**Finding a target formation energy among crystals of four elements**

This search goes through 14 crystals of four elements until one reaches a formation energy of −2.757 eV/atom within 0.100 eV/atom. Calculations use PBEsol in VASP 6.6.1, one candidate at a time. Known values of the mean atomic mass for the candidates:

```
candidate    structure  mean atomic mass (u)
Na2Ni2CS          P4mm                 34.57
LaV2PbO5        P4/mmm                 58.67
ZrCdPbTe4          R3m                131.60
MgInPO5         P2_1/c                 31.26
In6SbAs2P3        P3m1                 87.79
CrFeRh4Ge2        R-3m                 83.09
Sr3Zr3In2N2      P-4m2                 79.42
ScAl2InO6       P2_1/c                 30.97
V2Co3PtSi2          Pm                 66.24
NiCuSn2O6           R3                 45.57
Ba2MnMoO6       P4/mmm                 52.15
Sc2Sb2Te3S3         Cm                 81.24
LaRh2B2C        I4/mmm                 63.06
Ca2ZrSnO6         I4/m                 38.61
```

Earlier results for crystals of four elements show that those with a higher mean atomic mass mostly have a higher formation energy. This guides the choice of the next candidate.

For Sr3Zr3In2N2, the first candidate, the calculated formation energy is −0.605 eV/atom. Since the value is too high, we choose ScAl2InO6, whose mean atomic mass is lower at 30.97 u. The result is −2.694 eV/atom. It is the crystal that was looked for, found after two runs.